The task is to find the biaxial strain in the (0001) plane that gives Ti3Ga (P6_3/mmc) a density of 5.68 g/cm³, to within 0.01 g/cm³. The density is calculated with PBEsol in the unnamed code. Runs are possible at -1.5, -0.75, 0, +0.75 and +1.5 % and at no other setting.

Starting at 0 %, we obtain 5.64 g/cm³. The current value is too low. Since stretching a crystal usually lowers its density, the setting should move accordingly. The next run uses -1.5 %. Its value is 5.76 g/cm³. By a linear estimate, the target lies at about -0.50 %. The closest setting we can use is -0.75 %, which gives 5.70 g/cm³. The search ends without a setting that meets the tolerance. The target of 5.68 g/cm³ is bracketed by the results for -0.75 % and 0 %, which are neighbours. Of these, -0.75 % comes closest, with 5.70 g/cm³. Between the two results, a straight line meets the target near -0.50 %.